We search 11 crystals of two elements for an electron mean free path at 300 K of 13.70 nm, within 0.90 nm, running r2SCAN in the unnamed code on a single candidate at each step. Earlier calculations provide the following values of the Fermi velocity for the candidates.

| candidate | structure | mean Fermi velocity (×10⁵ m/s) |
|---|---|---|
| TaRh3 | Cu3Au type | 5.6 |
| Au3Pd | Pmm2 | 9.4 |
| CuPt | R-3m | 8.0 |
| LiPt | WC type | 9.3 |
| ScB2 | P6/mmm | 6.3 |
| LuB2 | P6/mmm | 7.3 |
| PdPt2 | I4/mmm | 3.4 |
| RhIr | R-3m | 6.3 |
| AgAu3 | I4/mmm | 12.9 |
| GaAg | WC type | 12.2 |
| YGe | Cmcm | 5.0 |

Earlier results for crystals of two elements show that those with a higher Fermi velocity mostly have a longer electron mean free path at 300 K. This guides the choice of the next candidate. First, we calculate LiPt and obtain 25.85 nm. The result lies above the target. We move to a lower Fermi velocity and take TaRh3 (5.6 ×10⁵ m/s), which yields 13.86 nm. The search therefore ends with this crystal as the one sought.